This memo tracks a search: for CdSe (zinc blende), what share of Se replaced by S brings the maximum zone-centre vibration frequency to 268.47 cm⁻¹ within 4.00 cm⁻¹? Each run uses PBE in Quantum ESPRESSO. For this study, runs are limited to 0, 25, 50, 75 and 100 %, with nothing in between.

We start at 50 % and get 253.38 cm⁻¹.

That is too low, and one run does not show which way to move, so the second run goes at 100 %. It gives 271.26 cm⁻¹. Done. At 100 % the result is 271.26 cm⁻¹, close enough to 268.47 cm⁻¹, and it took two runs.